Here we search for the share of K replaced by Na that brings the lattice parameter b of K3TaNb2O9 (Amm2) to 16.9136 Å within 0.0200 Å, using r2SCAN in VASP. We can only run the calculation at the following settings: 0, 33.3, 66.7 and 100 %.

We begin with 100 %, which gives 16.7888 Å. The first run used a setting at one end of the range, and its value came out too low. That leaves only settings on one side, so the next run uses 33.3 %, which gives 16.9655 Å. Fitting a straight line through the last two results gives about 53 %. The next run is at 66.7 %, as close as we can get, and it gives 16.8825 Å. Between 33.3 % and 66.7 % there is no further setting to try, and neither of them comes within the tolerance of the target, even though 16.9136 Å lies between their results. The closer one is 66.7 %, giving 16.8825 Å. Drawing a straight line between the two results, the target is reached at about 54 %.